A target defect formation energy among mercury vacancies

The goal is to find, among 10 mercury vacancies, a crystal with a defect formation energy of 2.09 eV. A deviation of 0.05 eV is accepted. The defect formation energy of each candidate is computed separately with PBEsol in Quantum ESPRESSO 7.5.

Earlier calculations give the maximum shift of a host atom for every candidate. The following table lists them.

| candidate | crystal structure | defect | max. shift of a host atom (Å) |
|---|---|---|---|
| Zn2CdHg3Te6 | P3m1 | Hg vacancy (site 1 of 3), cell of 35 atoms | 0.357 |
| CdHg3Se4 | P-42m | Hg vacancy (site 2 of 2), −0.5% biaxial strain in the (001) plane, cell of 31 atoms | 0.276 |
| Cd2HgTe3 | I-4m2 | Hg vacancy, cell of 29 atoms | 0.318 |
| TiHg4GeSe8 | C2 | Hg vacancy (site 2 of 3), cell of 27 atoms | 1.358 |
| HgPbS2 | R3m | Hg vacancy, cell of 27 atoms | 1.043 |
| CdHgS2 | P-4m2 | Hg vacancy, cell of 31 atoms | 0.174 |
| Cd2HgS3 | I-4m2 | Hg vacancy, +1% biaxial strain in the (001) plane, cell of 29 atoms | 0.162 |
| Hg6Te5Se | P3m1 | Hg vacancy (site 2 of 6), cell of 35 atoms | 0.318 |
| Cd3Hg3Se4S2 | P3m1 | Hg vacancy (site 2 of 3), cell of 35 atoms | 0.270 |
| MgCdHgTe3 | Imm2 | Hg vacancy, cell of 29 atoms | 0.366 |

Within mercury vacancies, the maximum shifts of a host atom and defect formation energies from earlier results mostly move in opposite directions. A larger maximum shift of a host atom thus points to a lower defect formation energy. This guides which candidate is tried next. First, the Hg vacancy in HgPbS2 is calculated. The result is 2.01 eV. The result falls short of the target. So we choose the Hg vacancy in MgCdHgTe3, whose maximum shift of a host atom is smaller at 0.366 Å. Its result is 2.05 eV. This is the crystal that was looked for. No further candidates need to be checked.